**Screening crystals that contain indium for a given formation energy**

Among 12 crystals that contain indium, we look for one with a formation energy of -0.1333 eV/atom, within 0.0300 eV/atom. Each candidate is calculated in turn with PBEsol+D3(BJ) in SIESTA.

Earlier calculations give the volume per atom of each candidate:

```
candidate           volume per atom (Å³)
ZnIn2S4 (spinel)                    21.1
In4Se3S (P3m1)                      27.1
MgZnIn4S8 (F-43m)                   21.6
In6Sb5As (P3m1)                     33.0
Ga2InN3 (Imm2)                      12.6
Ga2InSb3 (Imm2)                     30.0
Cs2InTlF6 (Fm-3m)                   20.3
Ga2InAs3 (Imm2)                     24.2
InSb (zinc blende)                  34.0
GaIn4SbAs4 (Imm2)                   27.9
Ga2InP3 (Imm2)                      21.6
GaInSb2 (P3m1)                      31.0
```

Among crystals that contain indium, a larger volume per atom has mostly gone with a higher formation energy in earlier results, and the search uses this.

The first candidate is Ga2InSb3, with a formation energy of -0.0429 eV/atom.

The last value is too high. A smaller volume per atom points to GaIn4SbAs4, at 27.9 Å³, which gives -0.1376 eV/atom.

The search stops here, since this crystal meets the requirement. It took two runs.